Exercise: which of 11 crystals of space group P-4m2 has a volume per atom of 27.788 Å³, within 0.600 Å³? The volume per atom is calculated with PET-OMat-S+D3(BJ) in UPET, one candidate at a time. The mean atomic mass is known in advance for each crystal. Here are the values.

```
candidate  mean atomic mass (u)
MgHgSe2                   95.71
In2AsP                    83.88
Ga2SbP                    73.05
LiGaS2                    35.20
Cd2TeS                    96.12
YScN2                     40.47
HfSn3O8                   55.22
MgAu2F12                  43.08
GaInN2                    53.14
TaAlO4                    45.32
ZrHfS4                    66.33
```

For crystals of space group P-4m2, earlier results link the two properties: a higher mean atomic mass mostly comes with a larger volume per atom. This tells us which candidate to try.

For TaAlO4, the first candidate, we get 9.927 Å³.

This is too low. So we pick a crystal with a higher mean atomic mass: Cd2TeS, with 96.12 u. It gives 29.714 Å³.

By a linear estimate, the target needs a mean atomic mass of about 91.18 u. The nearest crystal left is MgHgSe2, with 95.71 u. Its value is 27.598 Å³.

So this is the crystal we wanted. The search took three runs.